This entry searches 9 films with (10-10) faces for one with an electron affinity of 2.42 eV, within 0.07 eV. Each candidate is calculated in turn with HSE06@PBE in GPAW. All calculations start from structures that had already been relaxed with PBE. Earlier calculations already give the band gap for every candidate, as listed here.

| candidate | crystal structure | film | band gap (eV) |
|---|---|---|---|
| CsTlI2(10-10) | P-3m1 | 4.5 Å | 3.537 |
| Ga3InN4(10-10) | – | 11 Å, In at the surface | 1.385 |
| SiSn(10-10) | wurtzite | 7.4 Å, H-capped | 1.573 |
| CdTe(10-10) | wurtzite | 4.0 Å | 2.360 |
| LiZnSb(10-10) | P6_3mc | 15.5 Å | 0.805 |
| ZnSe(10-10) | wurtzite | 7.0 Å | 2.751 |
| CdSe(10-10) | wurtzite | 15.2 Å | 1.706 |
| Mg3Te2Se(10-10) | P6_3mc | 3.9 Å | 3.404 |
| AlIn5N6(10-10) | P31m | 5.3 Å | 1.182 |

In earlier results for films with (10-10) faces, the ones with a larger band gap mostly had a smaller electron affinity. This serves as a guide for the search. The first candidate is ZnSe(10-10), and its electron affinity comes out as 3.66 eV. That is above the target. Next comes CsTlI2(10-10), with a larger band gap of 3.537 eV, and it gives 2.40 eV. This is the crystal that was being looked for, so the search ends here.